Tuning the density of VW3S8 (Pmm2) by share of W replaced by Mo

We search for the share of W replaced by Mo at which the density of VW3S8 (Pmm2) reaches 6.691 g/cm³ within 0.100 g/cm³, computing each run with r2SCAN+D3(BJ) in VASP 6.6.1. We restrict the calculations to the settings 0, 33.3, 66.7 and 100 %, since the setup admits no others.

The first run, at 100 %, gives 4.678 g/cm³. The first run uses the outermost setting and returns a value that is too low, so every remaining candidate lies on one side of it. The next run uses 66.7 % and gives 5.361 g/cm³.

A straight line through the last two runs reaches the target at about 2 %. The nearest available setting is 0 %, and it gives 6.718 g/cm³. This is close enough to the target of 6.691 g/cm³, and the protocol ends after three runs.

The table below lists all runs described above, in the order in which we make them.

```
share replaced (%),density (g/cm³)
100,4.678
66.7,5.361
0,6.718
```